## MgO (rock salt): the pressure that gives a wanted lattice parameter a

We searched for the pressure that brings the lattice parameter a of MgO (rock salt) to 4.134 Å within 0.007 Å, using r2SCAN in the unnamed plane-wave code. Runs are available only at 0, 5, 10 and 20 GPa.

A first calculation at 0 GPa yields 4.204 Å. 10 GPa is run next, because the value is too high and pressure usually shortens the lattice parameters. It gives 4.130 Å. This lies close enough to the target of 4.134 Å, and the search is complete after two runs.